We determine the shear strain between [010] and [001] at which YSc4InN6 (Cm) has a mean nearest-neighbour distance of 2.238 Å. The tolerance is 0.001 Å. Calculations use PBEsol as implemented in the unnamed plane-wave code. Calculations are available only at 0, +1.2, +2.4 and +3.6 %.

At +1.2 %, the first calculation yields 2.233 Å. The result lies below the target. A second run at +2.4 % is needed to find the direction. It yields 2.228 Å.

Fitting a straight line to the last two points gives roughly 0.0 %. The nearest setting we can use is 0 %. It returns 2.238 Å. The target, 2.238 Å, is thus met within the tolerance. In total the search took three runs.